Biaxial strain in the (0001) plane needed for a given mean nearest-neighbour distance of ScGe2SbTe5 (P3m1)

The question is at which biaxial strain in the (0001) plane the mean nearest-neighbour distance of ScGe2SbTe5 (P3m1) reaches 2.9136 Å, within 0.0020 Å. Calculations with LDA in SIESTA 5.4.2 answer it. Runs are available only at -2.4, -1.2, 0, +1.2 and +2.4 %.

At 0 %, the first run gives 2.9010 Å.

The last result was too low. The next setting was chosen on the side indicated by a known effect. That effect is that stretching a crystal usually moves its atoms apart. With +1.2 %, the value is 2.9135 Å.

This is within the tolerance of the target, so the search stops.